Which strain along [100] under uniaxial stress brings the band gap of TiSn3O8 (Immm) to 1.68 eV, give or take 0.01 eV? Runs with PBE in CP2K settle it. The available runs cover -4.5, -3, -1.5 and 0 % and nothing in between.

At −3 %, the first calculation yields 1.83 eV.

That is too high, and a single run does not show which way to go, so a second run follows at −1.5 %. It gives 1.75 eV.

A linear estimate based on the last two runs lands at about −0.2 %, so the next run uses 0 %, the nearest available setting. It gives 1.68 eV.

This result falls inside the tolerance, and the search stops here.